This experiment searches 16 crystals that contain silver for a mean nearest-neighbour distance of 2.972 Å, allowing 0.040 Å either way. Each candidate is calculated separately with PBEsol, using Quantum ESPRESSO 7.5.

As a guide, the mean atomic mass of each candidate, already known, is listed in the following table.

```
candidate   structure  mean atomic mass (u)
LaAgF4          P-6m2                    54
Y3Ag2Ir         P-3m1                   112
Y2In3Ag3        P-6m2                   106
NiCu4Ag2         I4mm                    76
Li2AgPSe4       I-42m                    59
Ag5Cl4F        I4/mmm                    70
YAgO2            R-3m                    57
AgGaS2          I-42d                    60
MgScAg2       Heusler                    71
Cu2AgPt          R-3m                   108
Cu2AgAuSn2       I4mm                   112
K2AgSbCl6       Fm-3m                    52
AgAu3            Pmm2                   175
Mg2AgSb       Heusler                    70
InFeAgPd        F-43m                    96
LiAgSe3C           Cc                    61
```

Earlier results for crystals that contain silver show that those with a higher mean atomic mass mostly have a larger mean nearest-neighbour distance. This guides the choice of the next candidate. The first candidate is Cu2AgPt, with a mean nearest-neighbour distance of 2.644 Å. Since the value is too low, the next crystal should have a higher mean atomic mass. The choice is Y3Ag2Ir, at 112 u, and it yields 2.992 Å. That is within the tolerance, so this is the crystal the search was meant to find.